Using VASP 6.6.1 with PBEsol, we determined which strain along [010] under uniaxial stress brings the volume per atom of Nb2MoO8 (Cmm2) to 13.73 Å³, allowing a deviation of 0.01 Å³. Runs are available at -3.6, -2.4, -1.2 and 0 % and at no other settings.

The first run, at 0 %, gives 13.86 Å³. The current value is too high. As stretching a crystal usually gives it more volume, the appropriate next setting is -2.4 %, and this yields 13.73 Å³. This meets the target within the tolerance, and the search is therefore complete.